The aim here is to find the share of Ga replaced by Al at which the formation energy of Ga4GeSb2Te (I-42m) comes to -0.1268 eV/atom, within 0.0001 eV/atom. Each step is a PBEsol calculation run in VASP 6.6.1. Since calculations could be done at 0, 25, 50, 75 and 100 % only, the question must be answered among these values.

We begin at 50 % and obtain -0.1284 eV/atom.

This is too low, and a single run does not tell us which way to move, so a second run is made at 75 %. It gives -0.1268 eV/atom. This lies within the tolerance, so -0.1268 eV/atom counts as reached after two runs in total.